The question here is what shear strain between [1-100] and [11-20] brings the mean nearest-neighbour distance of ZrRuSi (P-62m) to 2.5531 Å, within 0.0010 Å. Runs with PBEsol in CP2K 2026.2 are used to find it. Calculations exist at 0, +2.25, +4.5 and +6.75 %. Settings in between were not run.

Starting at 0 %, the calculation gives 2.5732 Å. The first run used a setting at one end of the available range, and its value came out too high. Only settings on one side of it remain, so the next run uses +2.25 %. It gives 2.5664 Å. Following a straight line through the two most recent runs, the target would be met at roughly +6.7 %. At +6.75 %, the nearest setting, the result is 2.5526 Å. The result is within the tolerance, so the search stops here.